The goal here is to find, among 15 crystals that contain tungsten, a crystal with a shear modulus of 114 GPa, within 6 GPa. Each candidate is calculated separately with PET-OMat-S in UPET 0.3.1.

For each candidate we already have the formation energy from previous calculations:

```
candidate    structure  formation energy (eV/atom)
ZrW2Mo            P2/m                        0.07
NbWMo2Si2C2       P3m1                       -0.15
Co2WMo            Cmmm                        0.04
HfCrWC3           P3m1                       -0.22
Mn3WAs2P2           Pm                       -0.35
W5Si9Sn           Fmm2                       -0.18
TaWSiC            Pmm2                       -0.04
VW3Si7Ge            Cm                       -0.31
WMo3N4            P2/m                       -0.44
W2PN3               Cm                       -0.19
TiTaW5Mo           R3m                       -0.07
TaNb5W6             Cm                       -0.03
Hf3Fe8W           P3m1                       -0.21
CoNiW2            Pmmm                        0.06
NbW2CN2          P-6m2                       -0.59
```

In earlier results for crystals that contain tungsten, the formation energy and the shear modulus mostly move in opposite directions, so a higher formation energy points to a lower shear modulus. This guides the choice.

We begin with TaNb5W6. Its shear modulus comes out as 65 GPa. Too low. The next choice is HfCrWC3, with a lower formation energy of -0.22 eV/atom, and it yields 162 GPa. Drawing a straight line through the previous two points, the target should be near a formation energy of -0.13 eV/atom. The nearest remaining candidate is NbWMo2Si2C2, at -0.15 eV/atom, which gives 115 GPa. That is close enough to 114 GPa, and the search among the crystals is complete.